Crystals of space group P4mm screened for a prescribed volume per atom

The aim is to identify which of 11 crystals of space group P4mm has a volume per atom of 16.88 Å³ within 0.20 Å³. Candidates are calculated one after another with PBE in GPAW 26.7.0. The mean atomic mass of each candidate is already known and is listed in the following table.

```
candidate,mean atomic mass (u)
Al3CoNiPt,66
NaBiI2F2,87
MgTaOs2C4,79
YPd3Ge,96
TaInCoRu,114
ZrTiSn2O6,47
ZnNiRuSn,86
VInAg2O5,51
CoNi2RuSi8,42
Li2Be2TeC,29
TiTaGe2,94
```

For crystals of space group P4mm, it is known from earlier results that a higher mean atomic mass is mostly accompanied by a larger volume per atom. This trend is used to select the next candidate.

For MgTaOs2C4, the first candidate, the calculated volume per atom is 11.95 Å³.

A higher mean atomic mass is sought in the next candidate because the last result lies below the target. This leads to YPd3Ge, with 96 u, which gives 18.61 Å³.

A linear estimate from the last two results places the target near a mean atomic mass of 92 u. The closest remaining candidate is TiTaGe2, at 94 u, which yields 16.77 Å³.

This is within the tolerance around the target of 16.88 Å³, so this crystal is the one sought. The search is ended after three runs.